This search examines 13 films that contain oxygen for an electron affinity of 3.6 eV, with a tolerance of 0.1 eV. Each candidate is calculated individually with LDA, using Quantum ESPRESSO. The geometries were taken from an earlier relaxation with PBE. The table below lists the band gap of the candidates, taken from earlier calculations.

```
candidate	crystal structure	film	band gap (eV)
ScAl2InO6(010)	P2_1/c	10.3 Å	1.64
Ta2O5(010)	–	13 Å, O at the surface	0.88
NbNO(110)	I4_1md	7.0 Å	1.77
MgO(110)	rock salt	9.0 Å	2.03
TaAlO4(110)	C2/m	3.6 Å	4.09
CaTa2O6(100)	P4_2/mnm	9.8 Å	2.88
GeO2(0001)	P3_121	11.6 Å	3.15
Ga2SiGeO7(010)	Cm	4.1 Å	0.54
Si4SeO7(010)	–	9 Å, Se at the surface	0.58
ScAlO3(001)	C2/m	12.8 Å	3.75
Zn3CdO4(10-10)	–	11 Å, Cd at the surface	0.33
Si4SO7(010)	–	9 Å, S at the surface	0.91
Ga2O3(0001)	R-3c	4.5 Å	2.19
```

The choice of candidates is guided by earlier results for films that contain oxygen, in which a larger band gap mostly accompanies a smaller electron affinity.

The first calculation, for NbNO(110), gives 4.9 eV.

As the result exceeds the target, the next candidate should have a larger band gap. GeO2(0001), at 3.15 eV, is chosen and yields 5.5 eV.

For GeO2(0001) the result departs from the target rather than approaching it. The band gap therefore cannot be the sole guide, and further candidates are examined. As the result exceeds the target, the next candidate should have a larger band gap. TaAlO4(110), at 4.09 eV, is chosen and yields 3.6 eV.

This crystal therefore meets the target of 3.6 eV, and the search concludes after three runs.